At which biaxial strain in the (001) plane does the volume per atom of ZnS (zinc blende) reach 19.662 Å³, within 0.030 Å³? This was determined by PBE calculations in VASP. The available settings are limited to -3, -2, -1 and 0 %.

A first calculation at 0 % gives a value of 20.213 Å³.
The result up to this point is too high. Given that stretching a crystal usually gives it more volume, the setting −2 % is taken next, and it gives 19.852 Å³.
Fitting a straight line to the two most recent points suggests about −3.1 %. The closest setting that can be used is −3 %, where the result is 19.662 Å³.
This result is close enough to the target, within the stated tolerance, and the search ends at this point.